The question here is at which share of S replaced by Se the transverse speed of sound of SnS2 (Fd-3m) reaches 1.94 km/s, within 0.02 km/s, and calculations with PBE in the unnamed plane-wave code are used to answer it. Only the settings 0, 25, 50, 87.5 and 100 % are open to calculation, which means that the value in question has to be located within this fixed set.

A first calculation at 0 % yields 2.45 km/s. The search began at an end of the available settings, where the result proved too high. With every remaining option on the opposite side, the natural next step was 25 %, and it produced 2.27 km/s. On a linear estimate based on the last two runs the target lies at roughly 71 %. Of the settings available, 87.5 % comes closest, and there the result is 1.93 km/s. This meets the target 1.94 km/s within the tolerance, which concludes the search after three runs.